Among 10 silicon-doped crystals, we look for a maximum gap near the Fermi level of 6.087 eV, within 0.200 eV, by computing one candidate at a time with PBEsol in GPAW.

We list the distance to the site's neighbours of all candidates, taken from earlier calculations, in the table below.

```
candidate  crystal structure                                                                defect  mean distance to neighbours (Å)
GaBAs2                   R3m                                            Si-doped, cell of 28 atoms                           2.3388
Al2BP3                  P3m1                                            Si-doped, cell of 24 atoms                           2.2400
BPO4                     I-4                                            Si-doped, cell of 30 atoms                           1.6303
AlGaSbAs                 R3m                                            Si-doped, cell of 28 atoms                           2.4380
Al2B3N5                  R3m                                            Si-doped, cell of 40 atoms                           1.7656
GaInSe2                    –                                     Si-doped, sheet, cell of 36 atoms                           2.4349
K2AlF5                P4/mmm                                            Si-doped, cell of 32 atoms                           1.7229
GeSnO4                  Cmmm                                            Si-doped, cell of 24 atoms                           1.8418
TiO2                P4_2/mnm                                            Si-doped, cell of 24 atoms                           1.8281
GaAlAs2                 P3m1  Si-doped, −0.8% biaxial strain in the (0001) plane, cell of 36 atoms                           2.3960
```

The choice of candidates follows a trend seen in earlier results for silicon-doped crystals. In these, a larger distance to the site's neighbours usually comes with a smaller maximum gap near the Fermi level.

1. Our first calculation, for Si-doped GaBAs2, gives 0.296 eV.
2. To bring the value up, we move to Si-doped BPO4, which has a smaller distance to the site's neighbours (1.6303 Å). Its result is 6.941 eV.
3. From a straight line through the two most recent results, the target corresponds to a distance to the site's neighbours of about 1.7214 Å. The closest remaining crystal is Si-doped K2AlF5 (1.7229 Å), with a result of 6.064 eV.

This makes it the crystal sought, and the search stops here.